We search 9 crystals that contain platinum for a Debye temperature of 189.28 K within 7.00 K, computing one candidate at a time with SevenNet-l3i5 in SevenNet 0.13.0.

Earlier calculations give the mean nearest-neighbour distance for every candidate. We collect these values in the following table.

```
candidate	mean nearest-neighbour distance (Å)
LaNi2Pt3 (Cmmm)	2.6724
VCo2PtSi2 (P2_1/m)	2.3463
NiPd3Pt2Si3 (Amm2)	2.4157
Co2Ni5Pt (P4/mmm)	2.4994
Al3NiPt (P3m1)	2.5028
Hf2CuPt (P4/mmm)	2.8308
Ti2Al9NiPt3 (R3)	2.5469
Cu2Pt2Te3S (I4/mmm)	2.6746
Pt4SeS3 (Pm-3m)	2.5768
```

Earlier results for crystals that contain platinum show that a larger mean nearest-neighbour distance mostly goes with a lower Debye temperature. We use this to choose the next candidate.

You start with VCo2PtSi2, which gives 364.90 K.

The value is too high. Next is LaNi2Pt3, whose mean nearest-neighbour distance of 2.6724 Å is larger, and the result is 265.10 K.

Since the value exceeds the target, Hf2CuPt comes next, with a larger mean nearest-neighbour distance of 2.8308 Å. It gives 190.56 K.

The value is close enough to 189.28 K, so this crystal is the answer.